At which share of Sc replaced by Y does the longitudinal speed of sound of ScN (rock salt) reach 8.942 km/s, within 0.100 km/s? Calculations with PBE in VASP 6.6.1 answer this. For this question the available settings are 0, 25, 50, 75 and 100 %. No other values can be computed.

At 75 %, the first run yields 7.832 km/s. The value is below the target, and a single run does not show which way to go. A second run at 50 % gives 8.297 km/s. Drawing a straight line through the two latest points puts the target at roughly 15 %. At 25 %, the nearest available setting, the result is 8.922 km/s. This meets the target of 8.942 km/s within the tolerance, and no further runs are needed.